**Adjusting biaxial strain in the (0001) plane to reach a set volume per atom for WTeS (R3m)**

For WTeS (R3m), the biaxial strain in the (0001) plane giving a volume per atom of 20.473 Å³ within 0.030 Å³ is sought by calculation (PET-OMat-S+D3(BJ), UPET). Settings that can be run are limited to -0.5, 0, +0.5 and +1 %.

Starting at 0 %, the result is 20.647 Å³. Value too high at this point. Because stretching a crystal usually gives it more volume, the correction points toward -0.5 %. Run at -0.5 %: 20.478 Å³. The target was 20.473 Å³, and this result is within tolerance. Done.